Our task is to find, among 11 crystals that contain silver, a crystal whose density equals 10.334 g/cm³ within 0.200 g/cm³. Calculations with AM05 in SIESTA are carried out for one candidate at a time.

For all candidates, the mean atomic mass is known in advance. The values are as follows.

```
candidate,mean atomic mass (u)
AgInTe2 (I-42d),119
Cu3AgO2 (R-3m),55
AgSbSe2 (P3m1),97
InAg9Sn2 (P-6m2),110
Cd2AgAuPb2 (F222),157
InAg9BiSb (P3m1),118
NaGa2AgTe4 (I-4),98
InAg3 (I4/mmm),110
LiZn3Ag4 (Im-3m),79
Al2Ni2CuAg (Amm2),57
Li3AgH8N4 (I-4),12
```

Since earlier results for crystals that contain silver show that a higher mean atomic mass mostly accompanies a higher density, we let the mean atomic mass guide the choice. The first candidate is Cu3AgO2. Its density comes out as 6.652 g/cm³. Too low a value calls for a higher mean atomic mass. The next candidate is InAg9Sn2, at 110 u, and it yields 9.842 g/cm³. From a linear estimate based on the last two results, the target should lie at a mean atomic mass of about 118 u. The nearest candidate left is InAg9BiSb (118 u), which gives 10.335 g/cm³. The value is within the tolerance of the target, and this crystal is the one sought.